**Identifying crystals that contain titanium with a target density**

Which of 15 crystals that contain titanium has a density of 6.7 g/cm³, within 0.1 g/cm³? To answer this, the density is calculated candidate by candidate at the PBE level using Quantum ESPRESSO 7.5.

The table below lists the previously known mean atomic mass of each candidate.

| candidate | structure | mean atomic mass (u) |
|---|---|---|
| Sr2ZrTiO6 | P4/mmm | 41.0 |
| SrTi2SnO6 | P4/mmm | 39.8 |
| Ca2TiSiO6 | Fm-3m | 25.2 |
| BaCa2Ti3O9 | Cmmm | 33.7 |
| BaTi2PbO6 | P4/mmm | 53.6 |
| CaTiO3 | Cmcm | 27.2 |
| Hf2TiSiO8 | Cmm2 | 46.7 |
| HfTiO4 | P2/c | 48.4 |
| Li2TiPbO4 | I-4m2 | 41.6 |
| ZrTiVN3 | P3m1 | 38.7 |
| Zr2HfTiO8 | P-42m | 44.7 |
| LuTiTeO6 | P312 | 49.6 |
| SrTiO3 | cubic perovskite | 36.7 |
| ZrHfTiNi3Sn3 | Cm | 94.4 |
| TiRuO3 | Cc | 39.4 |

Earlier results for crystals that contain titanium indicate that those with a higher mean atomic mass mostly also have a higher density, and this trend guides the choice of candidates.

We begin with TiRuO3, for which the density is 6.3 g/cm³. As this falls short of the target, a crystal with a higher mean atomic mass is chosen next: Zr2HfTiO8, with 44.7 u, which gives 6.7 g/cm³. The target is reproduced within the tolerance, and this crystal is accordingly selected.